**Identifying a crystal with a specified effective electron mass among crystals that contain tin**

Among 10 crystals that contain tin, we searched for one with an effective electron mass of 0.277 mₑ to within 0.020 mₑ. Each candidate was calculated in turn with vdW-DF-cx as implemented in SIESTA. The calculations used structures that had previously been relaxed with PBEsol.

The band gap of each candidate is known from earlier calculations and is listed below.

```
candidate	structure	band gap (eV)
Al2SiSnO6	R3	2.09
Ge2SnO6	C2	2.65
BaSr2Sn3O9	P4/mmm	0.88
Ca2TiSnO6	P4/mmm	1.84
Ca2ZrSnO6	P4/mmm	3.50
KLaSn2O6	P4/mmm	1.26
SnC2O6	C2	2.70
BaSn3Pb2O9	P4/mmm	0.93
HfAl2SnO6	R3	2.75
HfSnO4	P-4m2	1.82
```

Earlier results for crystals that contain tin show that those with a larger band gap mostly have a larger effective electron mass. This trend guides the choice of candidates.

HfAl2SnO6 was calculated first and gave an effective electron mass of 0.784 mₑ. The last result exceeded the target. We therefore moved to a smaller band gap and calculated BaSn3Pb2O9 (0.93 eV), obtaining 0.204 mₑ. The last two results define a straight line that reaches the target at a band gap of about 1.16 eV. The nearest remaining candidate, KLaSn2O6 with 1.26 eV, gave 0.189 mₑ. The value for KLaSn2O6 moved away from the target, which the rule of thumb did not predict. Other factors besides the band gap are involved. Since the value was below the target, we chose a crystal with a larger band gap. The choice was HfSnO4, at 1.82 eV, which gave 0.283 mₑ. It is therefore the crystal that was looked for. The search required four runs.